## Adjustment of strain along [001] under uniaxial stress toward a set minimum direct gap for ZrO2 (P4_2/nmc)

At which strain along [001] under uniaxial stress does the minimum direct gap of ZrO2 (P4_2/nmc) come to 3.94 eV, within 0.02 eV? This was answered with PBEsol calculations in VASP 6.6.1. Runs were possible only at -2.4, -1.2, 0, +1.2 and +2.4 %.

A first calculation at 0 % returned 4.09 eV. Since the result was too high and the direction was not yet known, a run at +1.2 % was added. It returned 4.12 eV. The direction was wrong, so the search turned to -2.4 %, which gave 3.79 eV. A straight line through the last two runs reached the target at about -0.8 %. The nearest available setting, -1.2 %, gave 3.95 eV. That met the target of 3.94 eV within the tolerance, which closed the search.